Finding the pressure that gives SiO2 (P3_121) the wanted refractive index

At which pressure does SiO2 (P3_121) have a refractive index of 1.685? We accept a deviation of 0.005. The calculations use LDA in VASP. The available settings are 0, 3, 6, 9 and 12 GPa. No other values can be used.

The search starts at 0 GPa, with a result of 1.591. The result of the first run, at an end setting, is too low. This leaves settings on one side only. So 3 GPa is the next choice. It gives 1.623. From the last two runs, a straight line points to about 8.8 GPa. We use 9 GPa, the nearest available setting. The result is 1.665. A linear estimate from the last two runs gives about 11.9 GPa. The nearest setting available is 12 GPa. There we get 1.683. This is within the tolerance, so the search ends.